The volume per atom of In2O3 (R-3c) is to reach 11.81 Å³, within 0.10 Å³, by choice of the share of In replaced by Ti. Runs use PBE in Quantum ESPRESSO. Calculations can be run at 0, 25, 50, 75 and 100 % only.

At 0 % the result is 13.16 Å³. Because the first run, at the end of the range, already came out too high, the search moves to the remaining side and continues with 25 %: 12.72 Å³.

Taking the last two runs as a straight line, the target falls at about 77 %. The closest setting available, 75 %, yields 11.34 Å³. The last two runs, joined by a straight line, put the target at about 58 %. The run at 50 %, nearest available, gives 11.81 Å³. That is close enough to the target, so the search stops here.